## Pressure as a control on the Drude plasma energy of Ti (hcp)

I sought the pressure at which the Drude plasma energy of Ti (hcp) comes to 4.227 eV with a tolerance of 0.010 eV, running PBEsol calculations in the unnamed code at several settings. The available data are limited to the settings 0, 3, 6, 9 and 12 GPa.

I started the search at 3 GPa, where the value comes out as 4.031 eV.

The value is below the target, and a single run does not show which way to go. A second calculation at 9 GPa gives 4.167 eV.

On a linear estimate from the last two runs, the target lies at about 11.6 GPa. The next run was therefore at 12 GPa, which is as close as the settings allow, and it gives 4.233 eV.

This meets the target of 4.227 eV within the tolerance, which concludes the search.

The following table gathers the runs described above in the order in which they were made.

<table>
<tr><th>pressure (GPa)</th><th>Drude plasma energy (eV)</th></tr>
<tr><td>3</td><td>4.031</td></tr>
<tr><td>9</td><td>4.167</td></tr>
<tr><td>12</td><td>4.233</td></tr>
</table>